Search for a target ionisation energy among films with (001) faces

To find which of 15 films with (001) faces has an ionisation energy of 7.06 eV within 0.10 eV, candidates are calculated singly with PBEsol in GPAW 26.7.0. Earlier calculations give the band gap for every candidate, as listed below.

```
candidate       crystal structure                     film  band gap (eV)
ZrSiO4(001)                I4_1/a                    7.8 Å            4.2
YN(001)                 rock salt                    4.9 Å            0.5
NaAsF6(001)                     –    8 Å, F at the surface            5.3
Pb2P2S7(001)                   C2                   14.6 Å            1.7
PbGeO3(001)                  C2/m                   13.4 Å            1.3
NaBH4(001)               P4_2/nmc                    5.8 Å            5.8
LiCl(001)               rock salt                   10.2 Å            5.9
SnF2(001)              P2_12_12_1                    8.2 Å            3.6
PbSO3(001)                   Pnma                    6.8 Å            3.4
TiGeO4(001)                P2_1/c                    4.9 Å            2.4
KF(001)                 rock salt                    5.3 Å            5.2
Sr3Cd2O5(001)                   –  13 Å, Cd at the surface            0.6
Ir2SbAsS2(001)               P2_1                   11.8 Å            0.4
SnTe2(001)                   Pa-3                    7.5 Å            0.5
Rb2CaH3Cl(001)                  –  15 Å, Cl at the surface            3.4
```

Earlier results for films with (001) faces show that those with a larger band gap mostly have a higher ionisation energy. This trend guided the choice of candidates.

The search starts with KF(001), which gives 6.00 eV. Since the value is below the target, LiCl(001) is chosen for its larger band gap of 5.9 eV. Its result is 7.06 eV. The search ends with this crystal, which meets the target of 7.06 eV after two runs.